The question here is which of 12 crystals that contain potassium has a minimum direct gap of 2.80 eV, within 0.09 eV. We calculate the minimum direct gap for one candidate at a time with PBE0@PBE in GPAW 26.7.0. All geometries were relaxed with r2SCAN beforehand.

Known mean atomic mass of the candidates:

\begin{tabular}{lrr}
\hline
candidate & structure & mean atomic mass (u) \\
\hline
K2PtBr6 & Fm-3m & 83.6 \\
KLaSn2O6 & P4/mmm & 51.1 \\
K2GePbO4 & C2 & 52.8 \\
KSrZrNbO6 & F-43m & 40.7 \\
K2S & antifluorite & 36.8 \\
KMgP & P4/nmm & 31.5 \\
KLaSn2O6 & Fm-3m & 51.1 \\
KSbS2 & C2/c & 56.2 \\
K2NbSbO6 & Amm2 & 38.9 \\
K2GeSnCl6 & Pm & 48.2 \\
CsK2P & Heusler & 60.5 \\
KNa2InF6 & Fm-3m & 31.4 \\
\hline
\end{tabular}

The choice is guided by a trend seen in earlier results for crystals that contain potassium: the ones with a higher mean atomic mass mostly have a smaller minimum direct gap.

The first candidate, K2NbSbO6, gives 4.03 eV.

To bring the value down, we choose a crystal with a higher mean atomic mass, namely K2GePbO4 (52.8 u). The result is 5.01 eV.

The result for K2GePbO4 went the wrong way, so the mean atomic mass alone does not decide it. We continue with the search. To bring the value down, we choose a crystal with a higher mean atomic mass, namely K2PtBr6 (83.6 u). The result is 2.81 eV.

This is close enough to the target of 2.80 eV, so the search ends with this crystal after three runs.